At which pressure does the volume per atom of TaN (rock salt) come to 10.306 Å³, within a tolerance of 0.010 Å³? Calculations with HSE06, carried out in the unnamed code, are used to answer this. Runs were possible at 0, 2.5, 5 and 7.5 GPa only, and the discussion below is confined to these settings.

The search begins at 0 GPa, where the result is 10.504 Å³. At 5 GPa, the calculation gives 10.366 Å³. This setting was selected because the preceding value was too high and because pressure lowers the volume per atom. A straight line through the last two results reaches the target at about 7.2 GPa. The nearest available setting is 7.5 GPa, which gives 10.300 Å³. As this value is within the tolerance of the target, the search is concluded, having required three runs in total.